**Finding the biaxial strain in the (0001) plane at which WSe2 (P6_3/mmc) reaches a target effective hole mass**

Which biaxial strain in the (0001) plane gives WSe2 (P6_3/mmc) an effective hole mass of 0.818 mₑ? We accept results within 0.005 mₑ. The calculations use FLEUR MaX-R8.1 with LDA. We did not relax the structures again. They had been relaxed with PBE+D3(BJ) before. The choice is limited to -1, -0.5, 0, +0.5 and +1 %. A run at a setting in between is not possible.

We begin with −0.5 % and obtain 0.868 mₑ. The value is too high. We do not yet know the direction, so a second run is made at −1 %. The result is 0.901 mₑ. We moved the wrong way. At 0 %, on the other side, we get 0.840 mₑ. A linear estimate puts the target at about +0.36 %. We choose the nearest setting, +0.5 %. The run gives 0.815 mₑ. It is within the tolerance. So four runs were enough to reach the target.